This section looks for a minimum direct gap of 3.818 eV, within 0.100 eV, among 12 crystals that contain germanium. We compute the minimum direct gap of each candidate separately, with r2SCAN in VASP. The crystal structures had been relaxed with PBE before these calculations. The mean atomic mass of each candidate is already known. The table lists it.

| candidate | mean atomic mass (u) |
|---|---|
| ZnGeO2 (Pmn2_1) | 42.50 |
| Sc2GeSnO6 (R3) | 37.72 |
| ZnGeO3 (R-3) | 37.20 |
| SiGe (P6_3mc) | 50.36 |
| CdSi2GeO7 (C2) | 32.11 |
| ZrGeO4 (I-4m2) | 37.98 |
| Ge2Sn2Te3Se (Cm) | 105.56 |
| Al2SiGeO7 (Cm) | 24.24 |
| SiGeO4 (P2_1/c) | 27.45 |
| MgGeO2 (P3m1) | 32.23 |
| Si3GeO8 (Immm) | 23.74 |
| ZrHfGe2O8 (Cm) | 45.25 |

Among crystals that contain germanium, earlier results link a higher mean atomic mass to a smaller minimum direct gap in most cases. This guides the search. We start with MgGeO2. The calculated minimum direct gap is 1.948 eV. Since the result is too low, Al2SiGeO7 comes next. Its mean atomic mass of 24.24 u is lower. The calculation gives 4.135 eV. Since the result is too high, SiGeO4 comes next. Its mean atomic mass of 27.45 u is higher. The calculation gives 3.376 eV. The search aimed at 3.818 eV. From the results and the guiding rule, the mean atomic mass of the wanted crystal should fall between 24.24 u and 27.45 u. No untried candidate lies there. The value for Al2SiGeO7, 4.135 eV, came closest. The search therefore ended without a result.